### The basal-plane Drude plasma energy of crystals that contain oxygen: a targeted search

This page records a search among 14 crystals that contain oxygen for a basal-plane Drude plasma energy of 5.57 eV (tolerance 0.20 eV). Each candidate was calculated individually with PBEsol as implemented in the unnamed code. The Fermi velocity of each candidate is known from earlier calculations and is listed in the table below.

| candidate | mean Fermi velocity (×10⁵ m/s) |
|---|---|
| NbAlCO (P3m1) | 3.694 |
| ZrHfCO (P3m1) | 4.205 |
| LaO2 (I4/mmm) | 5.486 |
| RbO2 (I4/mmm) | 1.092 |
| HfMoCO (P3m1) | 2.402 |
| HfTiCO (P4/mmm) | 6.268 |
| AlWCO (P3m1) | 3.306 |
| Ti2CO (R-3m) | 4.903 |
| PdIrO2 (R-3m) | 3.238 |
| AgO (P4_2/mmc) | 3.598 |
| Hf2CO (R-3m) | 7.216 |
| CoPtO2 (R-3m) | 6.324 |
| VWCO (R3m) | 4.016 |
| LiTiO2 (P-3m1) | 4.478 |

Within crystals that contain oxygen, the Fermi velocity and the basal-plane Drude plasma energy have mostly risen together in earlier results, those with a higher Fermi velocity having a higher basal-plane Drude plasma energy. The next candidate is chosen accordingly.

The value obtained for RbO2, the starting candidate, is 1.55 eV.

The next candidate is LiTiO2, selected for its higher Fermi velocity of 4.478 ×10⁵ m/s, since the previous value was too low. Its result is 5.45 eV.

The result for LiTiO2, 5.45 eV, lies within the tolerance, which ends the search after two runs.